The aim is to find the pressure at which LuTaO4 (P-4m2) has a lattice parameter a of 3.549 Å, to within 0.002 Å. The runs use PBEsol in ABINIT. Keep in mind that runs are restricted to 0, 3, 6 and 12 GPa.

We start at 12 GPa and get 3.500 Å. The value so far is too low. Since pressure usually shortens the lattice parameters, the next setting to try is 3 GPa. It gives 3.535 Å. A straight line through the last two runs reaches the target at about -0.6 GPa. The nearest available setting is 0 GPa, which gives 3.549 Å. Close enough to the target of 3.549 Å. The search ends after three runs.

For reference, the full set of runs in the order they were done:

```json
[
  {"pressure (GPa)": 12, "a (Å)": 3.500},
  {"pressure (GPa)": 3, "a (Å)": 3.535},
  {"pressure (GPa)": 0, "a (Å)": 3.549}
]
```